**Which strain along [100] under uniaxial stress gives Al7InN8 (Cm) the mean nearest-neighbour distance we want?**

Calculations with PBEsol, run in VASP 6.6.1, are used here to find the strain along [100] under uniaxial stress that brings the mean nearest-neighbour distance of Al7InN8 (Cm) to 1.897 Å within 0.001 Å. Not every setting is open to calculation. Runs can be carried out at -0.8, 0, +0.8 and +1.6 % only.

The search opens at +0.8 %, with a result of 1.904 Å. The result so far is too high, and physics points the way: stretching a crystal usually moves its atoms apart. Moving accordingly to 0 % gives 1.900 Å. A straight line through the last two runs reaches the target at about -0.60 %. The nearest available setting is -0.8 %, which gives 1.897 Å. With that, the target of 1.897 Å is met within the tolerance after three runs.